Looking among crystals that contain selenium for one with a given longitudinal speed of sound

Among 10 crystals that contain selenium, I looked for one with a longitudinal speed of sound of 3.54 km/s (within 0.08 km/s), calculating the candidates one after another with PET-OMat-S in UPET. The mean atomic mass is already known for every candidate and is listed below.

```
candidate   structure  mean atomic mass (u)
BeCdSeS            Cm                 58.11
MgZn3Se4        P-4m2                 67.04
VCu3SeS3          R3m                 52.09
Cd5TeSe3S          Pm                 95.86
ZnCdW2Se8          P2                 98.10
Sn2PbTe2Se       P3m1                129.80
Cd3CoSe4         Amm2                 89.01
Ni3SeS            R32                 57.42
Zn2HgTe2Se      I-4m2                110.92
Hg7Te5Se2         R3m                157.15
```

In earlier results for crystals that contain selenium, those with a higher mean atomic mass have mostly had a lower longitudinal speed of sound, and this guides the choice here.

Starting with Sn2PbTe2Se, the calculation gives 2.65 km/s. As the result lies below the target, the search continues with Cd5TeSe3S, where the mean atomic mass is lower at 95.86 u, and obtains 3.48 km/s. That matches the target of 3.54 km/s, and the search ends after two runs.